At which biaxial strain in the (100) plane does the volume per atom of MgZnSe2 (Cm) reach 24.657 Å³, within 0.040 Å³? We answer this with a series of PBEsol calculations in SIESTA 5.4.2. Only the settings -1.6, -0.8, 0, +0.8 and +1.6 % were available for the calculations, and any answer must be drawn from them.

We begin at +1.6 %, which yields 25.203 Å³.

The value so far was too high. Because stretching a crystal usually gives it more volume, the next run used 0 %, which gave 24.828 Å³.

The straight line through the two latest points crosses the target at about -0.73 %, and the nearest available setting, -0.8 %, yields 24.637 Å³.

The result falls within the tolerance, which ends the search after three runs.